# Tuning the change in volume per atom of SiC (Pnnm) through the pressure

At which pressure does SiC (Pnnm) reach a change in volume per atom of −6.816 %, within 0.200 %? This is answered with PET-OMAD-S calculations in UPET 0.3.1. Only the settings 4, 8, 12 and 16 GPa are available for calculation.

The first run, at 4 GPa, gives −1.948 %. A value that is too high at the end of the range leaves only one direction open. This was the case for the first run. The next run used 12 GPa. The calculation gave −5.294 %. From a straight line through the last two results, the target lies at about 15.6 GPa. The next run is at 16 GPa and gives −6.772 %. The target is met within the tolerance. The search ends with this run.

Every run described above appears in the table below, listed in the order it was made.

```
pressure (GPa)  change in volume (%)
4                             −1.948
12                            −5.294
16                            −6.772
```